We have 14 crystals of four elements. We want one with a maximum zone-centre phonon frequency without LO shift of 1039 cm⁻¹, give or take 20 cm⁻¹. Each candidate is calculated separately with LDA in the unnamed plane-wave code. First, the known values. Earlier calculations give each candidate's mean nearest-neighbour distance, as listed here.

```
candidate,mean nearest-neighbour distance (Å)
Cs2ZrI5Br (I4mm),3.0162
LiFeSeS (P3m1),2.1836
La2TiMnO6 (Fm-3m),2.0455
TiCoNiSi6 (I4mm),2.3180
Cu3Au4PdSn4 (C2/m),2.6553
Al2InBAs4 (R3m),2.3183
BaHfAl2O6 (R32),1.9705
ZrHfSi2O8 (I-4m2),1.6988
InNi4Sn2Sb (I4/mmm),2.5539
SrBiClO2 (Cmcm),2.4285
Ti2Fe4SnC (P4/mmm),2.3943
MnAlNiIr (Pmmm),2.5303
Si3Ge3Sn2C2 (R3m),2.1826
SrCaZr2O6 (P4/mmm),2.2036
```

We can lean on earlier results for crystals of four elements. In those, the maximum zone-centre phonon frequency without LO shift is mostly lower where the mean nearest-neighbour distance is larger. So we pick candidates with that in mind. The first candidate is Ti2Fe4SnC. Its maximum zone-centre phonon frequency without LO shift comes out at 370 cm⁻¹. That is too low. So we want a crystal whose mean nearest-neighbour distance is smaller. We take ZrHfSi2O8, with a mean nearest-neighbour distance of 1.6988 Å. It gives 1026 cm⁻¹. This meets 1039 cm⁻¹ within the tolerance. So the search has found its crystal.